To find a crystal with a mean nearest-neighbour distance of 2.06 Å, within 0.02 Å, candidates from a set of 10 crystals that contain hafnium are calculated one by one. The calculations use AM05 in VASP 6.6.1. Each candidate's mean atomic mass was available from the start and is listed below.

```
candidate      structure  mean atomic mass (u)
HfTiGe2O6          Fm-3m                 46.76
Ba2HfTiO6          Fm-3m                 59.70
ZrHf3S8            P-42m                 73.60
ZrHfN2              P3m1                 74.43
ZrHfN2             P-6m2                 74.43
HfC            rock salt                 95.25
Hf4Ti2SiGeO16       Pmmm                 48.60
HfSiC2               R3m                 57.65
HfMo2N3            P-3m1                 68.74
Hf2Sn2Pb3C3          R3m                125.20
```

Among crystals that contain hafnium, earlier results suggest that a higher mean atomic mass mostly goes with a larger mean nearest-neighbour distance. The search uses this to choose the next candidate.

Ba2HfTiO6 is calculated first, with a result of 2.17 Å. Too high, so the next choice is Hf4Ti2SiGeO16, whose mean atomic mass is lower (48.60 u). The result is 1.92 Å. A linear estimate from the last two results places the target near a mean atomic mass of 54.82 u. The closest remaining candidate is HfSiC2, at 57.65 u. It gives 1.96 Å. This search did not find a matching crystal in three runs. Its results, read together with the search rule, place the wanted mean atomic mass between 57.65 u and 59.70 u. No untried candidate has a mean atomic mass within those bounds. The closest value obtained was 1.96 Å, for HfSiC2.